Dependence of the volume per atom of PtTe2 (P-3m1) on the pressure

The question here is which pressure gives PtTe2 (P-3m1) a volume per atom of 22.61 Å³, within 0.08 Å³. It is answered by a series of PBEsol calculations in the unnamed plane-wave code. Calculations are available only at the settings -2, -1, 0, 0.3, 0.7, 1.5, 3, 5, 7.5 and 10 GPa.

At 0.3 GPa, the first calculation yields 22.93 Å³. At this stage the value was too high. It is known that pressure lowers the volume per atom. The search therefore turned to 3 GPa, and the result was 22.28 Å³. A straight line through the last two runs reaches the target at about 1.63 GPa. The nearest available setting is 1.5 GPa, which gives 22.62 Å³. This meets the target of 22.61 Å³ within the tolerance, and the search concludes after three runs.